Which pressure brings the maximum zone-centre phonon frequency without LO shift of Ca2ZrSnO6 (Fm-3m) to 1001.79 cm⁻¹? We accept results within 7.00 cm⁻¹. Each run is done with UPET 0.3.1 at the PET-MAD-S 1.6+D3(BJ) level. Only the settings 0, 5, 10, 15 and 20 GPa are available for runs.

Run 1 is at 10 GPa and gives 968.87 cm⁻¹. This is too low. One run does not show which way to go, so we try 20 GPa next. It gives 1029.64 cm⁻¹. From a linear estimate, the target lies at about 15.4 GPa. We pick 15 GPa, the nearest available setting, and get 1000.98 cm⁻¹. This value is close enough to the target of 1001.79 cm⁻¹. The search took three runs.